At which biaxial strain in the (0001) plane does Fe3PO7 (R3m) attain a strain normal to the plane of 1.29 % (tolerance 0.20 %)? This is addressed with PBE calculations performed in GPAW 26.7.0. Calculations are available only at the following settings: -2.4, -1.2, +1.2 and +2.4 %.

The first setting, −2.4 %, yields 2.35 %. It is known that a crystal that is stretched in a plane usually gets thinner across it. As the value so far is too high, the search moves to +1.2 %, which gives −1.22 %. From a straight line through the last two runs, the target lies at about −1.3 %. The run at −1.2 %, the closest available setting, gives 1.15 %. The target of 1.29 % is thus reached within tolerance after three runs.